Tuning the density of Li4BrCl3 (R-3m) by pressure

This study addressed the pressure required for a density of 2.474 g/cm³ in Li4BrCl3 (R-3m), within 0.020 g/cm³. The density was calculated with PBE using VASP. Only the settings 0, 2, 4 and 8 GPa were available for the calculations.

We started at 2 GPa and obtained 2.618 g/cm³. The value obtained so far was too high. Since pressure raises the density, the search moved to 0 GPa, which gave 2.470 g/cm³. This value fell within the tolerance, so the search was concluded after two runs.